**Searching over the pressure for a wanted mean nearest-neighbour distance of ZrTiPb2O6 (P4/mmm)**

At which pressure does the mean nearest-neighbour distance of ZrTiPb2O6 (P4/mmm) reach 2.122 Å, within 0.001 Å? We answer this with calculations using PET-OMAD-S in UPET. The calculations can be done only at 0, 1.5, 3 and 4.5 GPa.

A first run at 0 GPa gives 2.138 Å.

The result so far is too high. We know that pressure usually brings the atoms closer together. So the next run uses 3 GPa. It gives 2.127 Å.

By a straight line through the last two points, the target lies at about 4.4 GPa. We run at 4.5 GPa, the nearest setting. This gives 2.122 Å.

The result agrees with 2.122 Å within the tolerance. The search ends after three runs.